At which pressure does the volume per atom of In2Se2S (P3m1) come to 23.724 Å³, to within 0.100 Å³? This is answered here by PBE+D3(BJ) calculations using VASP. The available settings are restricted to 0, 1.5, 3 and 6 GPa.

Starting at 0 GPa, the calculation yields 24.580 Å³. Because pressure lowers the volume per atom, a value that is too high indicates on which side the search should continue. Accordingly, 3 GPa is tried next, and 22.848 Å³ is obtained. From a straight line through the two latest points, the target is expected at about 1.5 GPa. A run at 1.5 GPa, the nearest possible setting, gives 23.671 Å³. The target of 23.724 Å³ is thus reached within the tolerance, and the search ends here.

A complete record of the runs, arranged in the order of execution, is given in the table below.

```
pressure (GPa)  volume per atom (Å³)
0                             24.580
3                             22.848
1.5                           23.671
```